Among 9 crystals of three elements, one with a density of 6.104 g/cm³ is sought. The tolerance is 0.400 g/cm³. Calculations use PBE in VASP and cover one candidate per run. The mean atomic mass is available for all candidates. The table shows it.

```json
[
  {"candidate": "Ta3WSi2", "structure": "C2", "mean atomic mass (u)": 130.5},
  {"candidate": "Al10WMo", "structure": "P312", "mean atomic mass (u)": 45.8},
  {"candidate": "InFe3O6", "structure": "R3", "mean atomic mass (u)": 37.8},
  {"candidate": "SrNbO3", "structure": "P4/mbm", "mean atomic mass (u)": 45.7},
  {"candidate": "AuBi8Sb", "structure": "C222", "mean atomic mass (u)": 199.1},
  {"candidate": "Ba3Zr2O7", "structure": "I4/mmm", "mean atomic mass (u)": 58.9},
  {"candidate": "AgAu2Pd", "structure": "F-43m", "mean atomic mass (u)": 152.1},
  {"candidate": "Ti4CN2", "structure": "I4/mmm", "mean atomic mass (u)": 33.1},
  {"candidate": "AlPt5P", "structure": "P4/mmm", "mean atomic mass (u)": 147.6}
]
```

Among crystals of three elements, a higher mean atomic mass mostly goes with a higher density. Earlier results show this. The search uses it as a guide. First, Ta3WSi2 is tried. Its density is 13.665 g/cm³. The value lies above the target. So the next candidate should have a lower mean atomic mass. InFe3O6 is chosen, at 37.8 u. Its result is 5.759 g/cm³. The tolerance is met. This crystal is the result of the search.